**Finding the thickness of a film with (110) faces that gives AlAs (zinc blende) a chosen ionisation energy**

I looked for the thickness of a film with (110) faces at which the ionisation energy of AlAs (zinc blende) reaches 5.659 eV, within 0.020 eV, by calculating it with PBEsol in GPAW 26.7.0. Only 4, 8, 12.1 and 16.1 Å can be used as settings.

A first run at 16.1 Å results in 5.355 eV.

The value from the first run, taken at an end of the range, was too low. The settings left to try all lie on the same side of it. Of these, 8 Å is next, with a result of 5.399 eV.

That moved the result toward the target without reaching it, so the next run was further along, at 4 Å. It yields 5.662 eV.

This falls within the tolerance, which ends the search after three runs.